Finding the biaxial strain in the (0001) plane that gives Na3SbSeS3 (R3m) its target effective electron mass

For Na3SbSeS3 (R3m), we are looking for the biaxial strain in the (0001) plane that gives an effective electron mass of 0.87 mₑ within 0.01 mₑ. Each run is an r2SCAN calculation in VASP. We can carry out the calculations at -2.25, -1.5, -0.75 and 0 %, and at no other settings.

We started at 0 % and got 0.82 mₑ.

A value that is too low from the very end of the range narrows things down to one side. Our next run therefore used −0.75 %, and it returned 0.85 mₑ.

Drawing a straight line through the last two results puts the target near −1.25 %. We ran the closest available setting, −1.5 %, and got 0.87 mₑ.

This is close enough to the target of 0.87 mₑ, and we stop after three runs.